## Search over pressure for a chosen Fermi velocity of In2TeC (R-3m)

At which pressure does the Fermi velocity of In2TeC (R-3m) reach 7.928 ×10⁵ m/s, within 0.007 ×10⁵ m/s? I answer this with PBE calculations in VASP. In this workflow I am limited to the settings 0, 0.5, 1 and 1.5 GPa.

My first run is at 0 GPa and gives 7.873 ×10⁵ m/s. Run one was made at the extreme setting and fell short of the target. With the remaining settings all on one side, 0.5 GPa came next. Its result was 7.924 ×10⁵ m/s. With that, the target is met and no further runs are needed.